**Which of the crystals of space group P-6m2 has the wanted volume per atom**

Goal: a volume per atom of 30.57 Å³, with a tolerance of 1.00 Å³. Candidates: 12 crystals of space group P-6m2. Method: PBE in the unnamed plane-wave code, one crystal per run. Each candidate comes with a known mean atomic mass, as follows:

| candidate | mean atomic mass (u) |
|---|---|
| Sc2SiF2 | 31.2 |
| CdBr3 | 88.0 |
| Si2Sn5 | 92.8 |
| Ti2InB2 | 46.4 |
| K2HBr | 39.8 |
| TiSi5 | 31.4 |
| TaPtGe4 | 111.1 |
| MgS3 | 30.1 |
| Zn2SnN2 | 55.5 |
| Sb2Te4O | 110.0 |
| MoH6 | 14.6 |
| Bi2Se3 | 131.0 |

Among crystals of space group P-6m2, those with a higher mean atomic mass mostly have a larger volume per atom, according to earlier results. The choice follows that.

Starting with MgS3 gives 21.34 Å³.

Too low. A crystal with a higher mean atomic mass comes next: Zn2SnN2, at 55.5 u. It gives 14.68 Å³.

Against the tendency, Zn2SnN2 landed further from the target. Clearly mean atomic mass alone does not decide. To bring the value up, the next candidate has a higher mean atomic mass: Sb2Te4O (110.0 u). It returns 30.15 Å³.

That matches 30.57 Å³ within the tolerance, so this is the crystal.